At which pressure does the band gap of SiGeP2 (P3m1) reach 0.73 eV, within 0.02 eV? Calculations with LDA in VASP 6.6.1 answer this. Calculations are available only at the following settings: 0, 0.5, 1 and 2 GPa.

The first run, at 0 GPa, gives 0.95 eV. The first run used a setting at one end of the available range, and its value came out too high. Only the settings on one side of it therefore remain, and the next is 0.5 GPa, which gives 0.85 eV.

The last two runs, joined by a straight line, point to roughly 1.10 GPa. At 1 GPa, the nearest available setting, the result is 0.73 eV. With this result inside the tolerance, the search is complete. It took three runs.

For reference, the runs are gathered below in the sequence in which they were performed.

| pressure (GPa) | band gap (eV) |
|---|---|
| 0 | 0.95 |
| 0.5 | 0.85 |
| 1 | 0.73 |